The aim is to find, among 12 films with (11-20) faces that contain oxygen, a crystal whose electron affinity equals 3.396 eV to within 0.100 eV. Candidates are evaluated successively by r2SCAN calculations with the unnamed plane-wave code. Previously calculated values of the band gap are available for all candidates and are reported in the table that follows.

```json
[
  {"candidate": "CaRu2O6(11-20)", "crystal structure": "P-31m", "film": "10.4 Å", "band gap (eV)": 0.27},
  {"candidate": "RbSrCO3F(11-20)", "crystal structure": "P-6m2", "film": "7.9 Å", "band gap (eV)": 4.18},
  {"candidate": "La2MgMnO6(11-20)", "crystal structure": "R-3", "film": "11.0 Å", "band gap (eV)": 1.91},
  {"candidate": "AlInCu2O4(11-20)", "crystal structure": "P-3m1", "film": "4.7 Å", "band gap (eV)": 0.55},
  {"candidate": "KSrCO3F(11-20)", "crystal structure": "P-6m2", "film": "7.8 Å", "band gap (eV)": 4.21},
  {"candidate": "ZnSiO3(11-20)", "crystal structure": "R-3", "film": "7.1 Å", "band gap (eV)": 3.55},
  {"candidate": "NaTaO3(11-20)", "crystal structure": "R3c", "film": "8.2 Å", "band gap (eV)": 3.40},
  {"candidate": "LiTaO3(11-20)", "crystal structure": "R3c", "film": "7.8 Å", "band gap (eV)": 3.60},
  {"candidate": "CdSnO3(11-20)", "crystal structure": "R-3", "film": "5.5 Å", "band gap (eV)": 1.83},
  {"candidate": "ScInCu2O4(11-20)", "crystal structure": "P-3m1", "film": "4.9 Å", "band gap (eV)": 0.67},
  {"candidate": "Li2NbBiO6(11-20)", "crystal structure": "R-3", "film": "5.2 Å", "band gap (eV)": 1.70},
  {"candidate": "BaSr2MgO4(11-20)", "crystal structure": "–", "film": "8 Å, Mg at the surface", "band gap (eV)": 2.14}
]
```

The choice of the next candidate is informed by earlier results for films with (11-20) faces that contain oxygen, in which the electron affinity tends to be smaller where the band gap is larger.

Calculation of the electron affinity of CaRu2O6(11-20), the first candidate, gives 5.077 eV.

With the result too high, La2MgMnO6(11-20) is selected for its larger band gap (1.91 eV). Its calculated value is 4.127 eV.

A straight line through the last two results places the target at a band gap of about 3.17 eV. Among the remaining candidates, NaTaO3(11-20) (3.40 eV) comes closest and gives 3.429 eV.

This crystal is therefore the one sought, and the search ends after three runs.